Among 13 lead vacancies, the one sought has a defect formation energy of 1.287 eV, allowing 0.200 eV. Its defect formation energy is obtained candidate by candidate with SevenNet-l3i5 in SevenNet 0.13.0. Known values of the outward shift of the neighbours from earlier calculations are collected for all candidates here.

```
candidate   crystal structure                                                defect  mean outward shift of neighbours (Å)
Pb3Te2S                I4/mmm   Pb vacancy (next to 4 S and 2 Te), cell of 29 atoms                                 0.173
SnPb4TeSe4                R3m            Pb vacancy (site 2 of 4), cell of 29 atoms                                 0.098
PbClF                  P4/nmm                          Pb vacancy, cell of 23 atoms                                 0.269
MgPb3Se4                 R-3m            Pb vacancy (site 2 of 2), cell of 31 atoms                                 0.010
PbTe                rock salt                          Pb vacancy, cell of 31 atoms                                 0.016
SiGe2Pb                Pmn2_1                          Pb vacancy, cell of 31 atoms                                -0.515
Ru4Pb4O13               F-43m                          Pb vacancy, cell of 41 atoms                                 0.160
PbCO4                  I4_1md                          Pb vacancy, cell of 23 atoms                                 0.375
Ag5Pb2O6                P-31m                          Pb vacancy, cell of 25 atoms                                 0.298
Pb5Se2S3                 R-3m            Pb vacancy (site 3 of 3), cell of 29 atoms                                 0.161
CdPbTe2                     –                   Pb vacancy, sheet, cell of 35 atoms                                -0.266
Pb3Te2Se                P-3m1  Pb vacancy (next to 3 Se and 3 Te), cell of 23 atoms                                -0.006
Mg5Pb                     R32                          Pb vacancy, cell of 23 atoms                                -0.070
```

Within lead vacancies, earlier results link a larger outward shift of the neighbours to a higher defect formation energy in most cases, which guides the choice of candidates. Starting with the Pb vacancy in MgPb3Se4 gives 1.528 eV. With the result too high, the Pb vacancy in Pb3Te2Se is chosen for its smaller outward shift of the neighbours of -0.006 Å. It returns 1.361 eV. This crystal matches the target of 1.287 eV and is the one that was looked for. The search ends after two runs.